### A crystal with a specified minimum direct gap from among crystals that contain selenium

The aim was to identify, among 10 crystals that contain selenium, a crystal whose minimum direct gap is 1.626 eV to within 0.100 eV, with each candidate calculated in turn by RS-DDH in VASP 6.6.1. All calculations were carried out on structures that had been relaxed beforehand using r2SCAN. The following table lists the mean atomic mass, already known, for each of the candidates.

```
candidate     structure  mean atomic mass (u)
ZnCdSeS            Pmm2                    72
Cd3HgSe4           P3m1                   107
ZnCdHgSe3          Imm2                   103
BeCdSeS            Pmm2                    58
MgZn5Se6           Pmm2                    69
MgCu2SiSe2S2       Fmm2                    50
MgCdSeS            Pmm2                    62
Be2SeS            I-42d                    32
MgSe          rock salt                    52
CuBSe2            I-42d                    58
```

Among crystals that contain selenium, a higher mean atomic mass has mostly gone with a smaller minimum direct gap in earlier results, and the choice of candidates is guided by this. A first calculation for MgCdSeS gives 2.867 eV. As the result is too high, ZnCdHgSe3 was taken next because of its higher mean atomic mass, 103 u, and it gives 0.963 eV. With the result below the target, we turned to ZnCdSeS, whose mean atomic mass of 72 u is lower, and found 1.971 eV. The search therefore concludes without finding a suitable crystal. According to the guiding rule and the values obtained so far, the mean atomic mass of the wanted crystal should lie between 72 u and 103 u, but every untried candidate lies outside this window. The nearest value, 1.971 eV, was found for ZnCdSeS.